At which pressure does the lattice parameter c of MgZnO2 (P3m1) come to 4.95 Å, within 0.01 Å? This was answered with PBE calculations in VASP 6.6.1. Runs were possible only at 0, 5, 10 and 15 GPa.

A first calculation at 0 GPa returned 5.21 Å. It is known that pressure usually shortens the lattice parameters. Because the current value was too high, 5 GPa was chosen next. It gave 5.12 Å. A straight line through the last two runs reached the target at about 14.4 GPa. The nearest available setting, 15 GPa, gave 4.95 Å. That met the target of 4.95 Å within the tolerance, which closed the search.